Which of 14 crystals of space group P-6m2 has a transverse speed of sound of 3.1 km/s, within 0.1 km/s? I calculate the transverse speed of sound with PET-OMAD-S in UPET, one candidate at a time. For each candidate, the mean nearest-neighbour distance is available from earlier calculations:

```
candidate	mean nearest-neighbour distance (Å)
BaPdAs	2.81
HfNbN2	2.21
InAu2Sn	2.80
TiAlMoC	2.27
TiNb2N3	2.18
Os7Re	2.67
TiTaN2	2.17
ZrAlWC	2.35
Ti2IN	2.37
TiWN2	2.14
W2SiC	2.29
TiTaAg2	2.80
Zn7Ag	2.69
ZrTiSi2	2.53
```

For crystals of space group P-6m2, a larger mean nearest-neighbour distance has mostly gone with a lower transverse speed of sound in earlier results, and this guided my choice.

1. My first calculation is for Ti2IN and gives 3.6 km/s.
2. The result is too high. I move to a larger mean nearest-neighbour distance and try ZrTiSi2 (2.53 Å), which gives 3.8 km/s.
3. The result for ZrTiSi2 moved away from the target, against the rule of thumb, so the mean nearest-neighbour distance is not all that counts. I continue the search. To bring the value down, I pick Zn7Ag, with a larger mean nearest-neighbour distance (2.69 Å), and get 2.2 km/s.
4. From a straight line through the last two points, the target should lie at a mean nearest-neighbour distance of about 2.60 Å. Among the remaining crystals, Os7Re at 2.67 Å is closest. It gives 3.2 km/s.

So this crystal is the one I was looking for, found after four runs.